The pressure at which WMoO6 (Cmmm) attains a lattice parameter a of 7.330 Å, within 0.010 Å, is sought through calculations with r2SCAN in VASP. Results are available solely for 0, 5, 10 and 15 GPa.

At 0 GPa the result is 7.393 Å.
The value so far is too high. Since pressure usually shortens the lattice parameters, the next run uses 5 GPa, which gives 7.323 Å.
The target of 7.330 Å is thus met within the tolerance.